Finding the biaxial strain in the (0001) plane that gives SiC (P6_3mc) a chosen band gap

We want the band gap of SiC (P6_3mc) to come to 1.593 eV, within 0.020 eV, and ask which biaxial strain in the (0001) plane achieves this. The answer comes from PBEsol calculations in VASP. Only the settings 0, +1.5, +3 and +4.5 % are open to calculation, and no values in between can be tried.

Our first calculation is made at +1.5 %. It gives 1.831 eV. The value is too high, but from one run we cannot tell the direction. So we try +4.5 %, which gives 1.595 eV. The run at +4.5 %, with 1.595 eV, meets the target, and we stop after two runs.